# Cd2Pt (antifluorite): matching a target volume per atom by varying the share of Pt replaced by Cu

The task was to set the share of Pt replaced by Cu so that Cd2Pt (antifluorite) had a volume per atom of 21.28 Å³, within 0.06 Å³. Calculations with HISS in the unnamed plane-wave code answered it. Runs were possible only at 0, 25, 50, 75 and 100 %.

A first run at 25 % came out at 21.56 Å³. That was too high. One run did not show which way to go, so we tried 75 %. It gave 20.93 Å³.

A linear estimate put the target at about 47 %. The next run used 50 %, the nearest setting. Result: 21.28 Å³. That fell within the tolerance. No further run was needed.

The table shows each run in turn, from the first to the last.

```
share replaced (%)  volume per atom (Å³)
25                                 21.56
75                                 20.93
50                                 21.28
```